**Which of the crystals of four elements has the wanted minimum direct gap**

Among 13 crystals of four elements, one is wanted with a minimum direct gap of 1.740 eV, give or take 0.050 eV. The minimum direct gap comes from revTPSS calculations in VASP 6.6.1, run for one candidate at a time. The table below lists the formation energy of each candidate, taken from earlier calculations.

```json
[
  {"candidate": "Cs2TaNbO6 (Fm-3m)", "formation energy (eV/atom)": -2.33},
  {"candidate": "HgPb4Te4Se (R3m)", "formation energy (eV/atom)": -0.32},
  {"candidate": "Mg2TaAlO6 (P4/mmm)", "formation energy (eV/atom)": -2.51},
  {"candidate": "Na2TaNbO6 (Fm-3m)", "formation energy (eV/atom)": -2.53},
  {"candidate": "BaSn2PbO6 (I4mm)", "formation energy (eV/atom)": -1.95},
  {"candidate": "AlB2PN2 (I-4m2)", "formation energy (eV/atom)": -0.58},
  {"candidate": "Mg2ZrTiO6 (P4/mmm)", "formation energy (eV/atom)": -2.50},
  {"candidate": "GePbTeS (R3m)", "formation energy (eV/atom)": -0.29},
  {"candidate": "KLaSn2O6 (P4/mmm)", "formation energy (eV/atom)": -2.18},
  {"candidate": "BaSrIN (R3m)", "formation energy (eV/atom)": -1.16},
  {"candidate": "ZrTiSn2O6 (P4mm)", "formation energy (eV/atom)": -2.39},
  {"candidate": "CdPb4Te4Se (R3m)", "formation energy (eV/atom)": -0.39},
  {"candidate": "Rb2TaNbO6 (Fm-3m)", "formation energy (eV/atom)": -2.49}
]
```

Earlier results for crystals of four elements show that those with a higher formation energy mostly have a smaller minimum direct gap, which helps guide the choice.

1. A first calculation for AlB2PN2 yields a minimum direct gap of 1.218 eV.
2. That is too low, so the next candidate has a lower formation energy: BaSrIN, with -1.16 eV/atom. It gives 1.570 eV.
3. That is below the target. Next comes BaSn2PbO6, with a lower formation energy of -1.95 eV/atom, and it gives 1.225 eV.
4. With BaSn2PbO6, the result went the wrong way. The formation energy alone does not decide the outcome, and the search carries on. Since the result is below the target, a crystal with a lower formation energy comes next. Na2TaNbO6, at -2.53 eV/atom, gives 1.972 eV.
5. The last two results, joined by a straight line, suggest a formation energy of about -2.35 eV/atom. Next is therefore Cs2TaNbO6, at -2.33 eV/atom, the nearest remaining candidate, giving 1.609 eV.
6. Drawing a straight line through the two latest results, the target should lie near a formation energy of -2.40 eV/atom. The closest remaining candidate is ZrTiSn2O6 (-2.39 eV/atom), which yields 1.714 eV.

That is close enough to 1.740 eV, which makes this the crystal the search was after.